## Screening crystals of space group P-6m2 for a target mean nearest-neighbour distance

Which of 10 crystals of space group P-6m2 has a mean nearest-neighbour distance of 2.5057 Å, within 0.0300 Å? We calculate the mean nearest-neighbour distance with PBEsol in VASP 6.6.1, one candidate at a time.

The table gives the known mean atomic mass of every candidate.

<table>
<tr><th>candidate</th><th>mean atomic mass (u)</th></tr>
<tr><td>Nb4P2O</td><td>64.22</td></tr>
<tr><td>PtRu3</td><td>124.57</td></tr>
<tr><td>HfNbP2</td><td>83.34</td></tr>
<tr><td>Cr4AlGaC2</td><td>41.09</td></tr>
<tr><td>NiPd2IrGe2</td><td>101.50</td></tr>
<tr><td>V4Ge3SnH4</td><td>45.37</td></tr>
<tr><td>FeCo7</td><td>58.55</td></tr>
<tr><td>Ag2AuSb</td><td>133.62</td></tr>
<tr><td>Zn4Bi3Sb</td><td>126.28</td></tr>
<tr><td>BaSrZr2O6</td><td>50.34</td></tr>
</table>

We can use a trend from earlier results for crystals of space group P-6m2: those with a higher mean atomic mass mostly show a larger mean nearest-neighbour distance.

First, Zn4Bi3Sb is calculated, with a result of 2.7544 Å.

This is too high, so we move to a crystal with a lower mean atomic mass: HfNbP2, with 83.34 u. It gives 2.5151 Å.

That is within the tolerance, so the search ends with this crystal.